The aim is to find which of 11 crystals of space group Pmn2_1 has a volume per atom of 16.421 Å³, within 0.600 Å³. The volume per atom is calculated for one candidate at a time with SevenNet-l3i5+D3(BJ) in SevenNet.

The following table gives the known mean atomic mass of each candidate.

| candidate | mean atomic mass (u) |
|---|---|
| GaInAsP | 72.6 |
| Bi2PICl2 | 107.8 |
| AgBiPCl | 95.8 |
| GdYSc2O6 | 43.2 |
| AlInAs2 | 72.9 |
| CuSbCl2F2 | 49.0 |
| Cu3PS4 | 43.7 |
| AlBAs2 | 46.9 |
| GaAlAs2 | 61.6 |
| AlInP2 | 50.9 |
| InAlSb2 | 96.3 |

For crystals of space group Pmn2_1, earlier results show that a higher mean atomic mass mostly goes with a larger volume per atom, and the choice of candidates followed this trend.

The first candidate is GdYSc2O6, and its volume per atom comes out as 12.416 Å³.

Too low, so a crystal with a higher mean atomic mass is tried: GaAlAs2, at 61.6 u, which gives 22.939 Å³.

From a straight line through the last two results, the target should lie at a mean atomic mass of about 50.2 u. AlInP2, at 50.9 u, is the nearest of those left and gives 22.753 Å³.

The value lies above the target. The next candidate, Cu3PS4, has a lower mean atomic mass of 43.7 u and gives 16.698 Å³.

This is within the tolerance, and the search ended after four runs with this crystal.